### TiO2 (P4_2/mnm): adjusting strain along [100] under uniaxial stress to reach a given uniaxial stress

At what strain along [100] under uniaxial stress does TiO2 (P4_2/mnm) have a uniaxial stress of 1.919 GPa, to within 0.300 GPa? I find out with calculations in the chgnet package, using CHGNet 0.3.0. Only the settings -2, -1, +1 and +2 % are open to calculation.

The run at +1 % comes first and gives 1.341 GPa.

Because more stretching needs more tensile stress, a value that is too low tells me which side to search. I choose +2 % and obtain 2.716 GPa. Since the settings +1 % and +2 % are adjacent and bracket 1.919 GPa without either coming within the tolerance, no setting satisfies the target. I take +1 %, with 1.341 GPa, as the closest result. Linear interpolation between the two suggests about +1.4 %.